This search covers 15 crystals that contain indium and looks for an elastic constant C33 of 136.65 GPa within 10.00 GPa, using MACE-MPA-0+D3(BJ) as implemented in MACE 0.3.16 for one candidate after another. Before starting, it helps to have the volume per atom of each candidate at hand. These values come from earlier calculations:

| candidate | volume per atom (Å³) |
|---|---|
| Ga2In3As3P2 (R3m) | 25.30 |
| YScInN3 (P3m1) | 12.77 |
| Al5InP6 (P3m1) | 21.08 |
| Al6In2Te2Se3S3 (P3m1) | 26.43 |
| Al2GaInSb4 (P-4m2) | 30.20 |
| InO (I4/mmm) | 18.61 |
| In4SeS3 (R3m) | 27.87 |
| GaIn5N6 (P3m1) | 15.10 |
| Al3GaIn2N6 (P31m) | 12.22 |
| GaInAs2 (P-4m2) | 25.85 |
| Sc2GaInS6 (P-3m1) | 22.02 |
| InAlN2 (P3m1) | 12.87 |
| In4SbAs2P (P3m1) | 29.38 |
| AlGaIn2Se6 (P-6m2) | 24.36 |
| GaIn3Te2SeS (P3m1) | 30.39 |

A useful guide for crystals that contain indium: in earlier results, a larger volume per atom mostly came with a lower elastic constant C33. We choose candidates with this in mind.

Our first calculation is for AlGaIn2Se6: 116.52 GPa.

Too low. The next candidate is Sc2GaInS6, with a smaller volume per atom of 22.02 Å³, and it gives 139.55 GPa.

This is close enough to the target of 136.65 GPa, and the search ends with this crystal after two runs.